For MnAl2Co (P4/mmm), I searched for the biaxial strain in the (001) plane that brings the in-plane stress to −1.287 GPa ± 0.020 GPa. All runs used PBE in VASP 6.6.1. I can only run calculations at the following settings: -2.4, -1.2, +1.2 and +2.4 %.

The first run, at −2.4 %, gave −1.324 GPa. The last value was too low. Because more stretching needs more tensile stress, I chose +1.2 % for the next run, and it gave 2.727 GPa. I chose −1.2 %, which lies between −2.4 % and +1.2 %, because the target falls between their results. It gave −1.273 GPa. The result lies within the tolerance of the target, so no further runs are needed.